**Progress on screening crystals that contain zinc by mean nearest-neighbour distance**

This search goes through 15 crystals that contain zinc looking for a mean nearest-neighbour distance of 2.399 Å, within 0.020 Å. We run r2SCAN in the unnamed code on one candidate at a time. For guidance we have the mean atomic mass of all candidates, as follows:

```
candidate           mean atomic mass (u)
ZnCd3Te2Se2 (Cmm2)                101.97
Zn2AlAgTe4 (I-42m)                 97.00
Zn3Ni (P4/mmm)                     63.71
Zn3SeS2 (P-3m1)                    56.54
ZnAu2SiS4 (Pmn2_1)                 76.96
ZnSnO3 (Pnma)                      46.42
Zn3As2 (Pn-3m)                     69.20
Nb2ZnCdO7 (Imma)                   43.24
Zn4CdSe2S3 (R3m)                   62.81
Zn6TeS5 (C2)                       56.68
ZnAlCuAs2 (Pmmm)                   61.15
SrZn2Cu3 (P6/mmm)                  68.17
MgZnCd2O4 (P3m1)                   47.31
ZnHg4S5 (R3m)                     102.80
Mg2ZnCdO4 (Pm)                     36.30
```

Previous calculations on crystals that contain zinc show a pattern: where the mean atomic mass is higher, the mean nearest-neighbour distance is mostly larger as well. This steers our choice. Starting with Zn3SeS2, we get a mean nearest-neighbour distance of 2.560 Å. To bring the value down to the target, we chose a crystal with a lower mean atomic mass, namely Nb2ZnCdO7 at 43.24 u. The result is 2.019 Å. Since we fell short, the next candidate is MgZnCd2O4, whose mean atomic mass is higher at 47.31 u. It comes out at 2.038 Å. We are stopping the search at this point. Based on what we have computed and on the rule we followed, the wanted mean atomic mass lies somewhere between 47.31 u and 56.54 u. None of the candidates still untried sits in that interval. For the record, Zn3SeS2's value of 2.560 Å was the closest we got.